A crystal with a density of 4.599 g/cm³ (tolerance 0.100 g/cm³) is sought among 11 crystals that contain sulfur. Each candidate is calculated in turn, using PBE in GPAW 26.7.0. Candidates and their mean atomic masses, known in advance:

```
candidate,mean atomic mass (u)
TiS (WC type),40.0
ZnGa2S4 (I-4),47.6
GeSnS2 (Cm),63.9
Cd2Hg2TeSeS2 (Pm),112.1
Al4P2S3 (P-6m2),29.6
CdZnS2 (P3m1),60.5
RbCu4S3 (P4/mmm),54.5
InPS3 (Immm),48.4
ZnBeS2 (P3m1),34.6
Ga2TeS2 (I4/mmm),66.2
ZrHfS4 (Cmmm),66.3
```

Earlier results for crystals that contain sulfur show that those with a higher mean atomic mass mostly have a higher density. This trend, which holds for crystals that contain sulfur, was used to guide the choice.

Starting with Cd2Hg2TeSeS2, a density of 6.267 g/cm³ is obtained. To bring the value down, ZrHfS4 is calculated (mean atomic mass 66.3 u, lower): 4.757 g/cm³. By the linear estimate, the mean atomic mass should be about 61.5 u. Nearest among the remaining crystals: CdZnS2, 60.5 u, giving 4.377 g/cm³. From a straight line through the latest two points, a mean atomic mass of about 63.9 u is expected. GeSnS2 (63.9 u) is calculated next: 4.576 g/cm³. This result meets the target of 4.599 g/cm³, so the crystal sought has been found, after four runs.